This search covers 11 crystals that contain oxygen. The target is a maximum zone-centre phonon frequency without LO shift of 699.8 cm⁻¹, within 30.0 cm⁻¹, and each candidate gets its own r2SCAN run in VASP 6.6.1.

Here is the mean nearest-neighbour distance of each candidate, taken from earlier calculations.

<table>
<tr><th>candidate</th><th>structure</th><th>mean nearest-neighbour distance (Å)</th></tr>
<tr><td>LiAgO</td><td>half-Heusler</td><td>2.314</td></tr>
<tr><td>TaO</td><td>rock salt</td><td>2.237</td></tr>
<tr><td>ScVO4</td><td>Cmcm</td><td>1.772</td></tr>
<tr><td>Mg2ZrO4</td><td>spinel</td><td>2.012</td></tr>
<tr><td>KCrO2</td><td>R-3m</td><td>2.187</td></tr>
<tr><td>SiSn6O8</td><td>F-43m</td><td>1.941</td></tr>
<tr><td>TeO3</td><td>R-3c</td><td>1.914</td></tr>
<tr><td>Li3BrO</td><td>Pm-3m</td><td>2.142</td></tr>
<tr><td>ScTaO4</td><td>P-4m2</td><td>2.017</td></tr>
<tr><td>SiGeO4</td><td>Cmmm</td><td>1.804</td></tr>
<tr><td>CrAuO2</td><td>R-3m</td><td>2.019</td></tr>
</table>

We use a trend from earlier results for crystals that contain oxygen: where the mean nearest-neighbour distance is larger, the maximum zone-centre phonon frequency without LO shift is mostly lower.

We calculate Mg2ZrO4 first and get 774.2 cm⁻¹.

The value is above the target. We move to a larger mean nearest-neighbour distance and try CrAuO2 (2.019 Å), which gives 652.5 cm⁻¹.

Too low. Next is ScTaO4, whose mean nearest-neighbour distance is smaller, at 2.017 Å. The result is 691.6 cm⁻¹.

That matches 699.8 cm⁻¹. The search ends after three runs.